A search among crystals that contain tantalum for a target density of states near the Fermi level

The question considered here is which of 12 crystals that contain tantalum reaches a density of states near the Fermi level of 0.305 states/eV per atom to within 0.010 states/eV per atom. Calculations in VASP with MS-B86bl address it, candidate by candidate.

For each candidate, the mean nearest-neighbour distance has been determined in previous calculations, as summarised in the table below.

| candidate | mean nearest-neighbour distance (Å) |
|---|---|
| TaNb2Mo3 (P4/mmm) | 2.779 |
| HfTaNbC3 (Imm2) | 2.246 |
| TaAlCoPt (P4mm) | 2.538 |
| TaC (rock salt) | 2.230 |
| TaAlCoRu (P4mm) | 2.596 |
| TaW2Mo3 (P4/mmm) | 2.736 |
| Ta3Cu4 (I4/mmm) | 2.594 |
| HfTaAl4 (F-43m) | 2.740 |
| TaNiGe (P6_3mc) | 2.463 |
| HfTaVC3 (Imm2) | 2.185 |
| TaGe (Cmcm) | 2.593 |
| TaFe3 (Cu3Au type) | 2.582 |

In selecting candidates, use is made of the observation, based on earlier results for crystals that contain tantalum, that a larger mean nearest-neighbour distance is mostly associated with a higher density of states near the Fermi level.

For TaNb2Mo3, the first crystal considered, the density of states near the Fermi level comes out as 0.594 states/eV per atom. The result is above the target, which points to a crystal with a smaller mean nearest-neighbour distance. For TaC, with a mean nearest-neighbour distance of 2.230 Å, the value obtained is 0.299 states/eV per atom. As this value is within the tolerance of the target, the search is concluded, and this crystal is the one sought.